# The share of Th replaced by Sc at which Th (fcc) reaches a chosen Debye temperature

At which share of Th replaced by Sc does Th (fcc) have a Debye temperature of 184 K, within 5 K? To find out, we run r2SCAN calculations in the unnamed code at several settings. Here the available settings are 25, 50, 75 and 100 %, and results exist for no others.

We begin at 50 % and obtain 209 K. This is too high, and with a single run it is not clear which way to go, so a second run is made at 25 %. It gives 186 K. The result agrees with 184 K to within the tolerance, and no further runs are needed.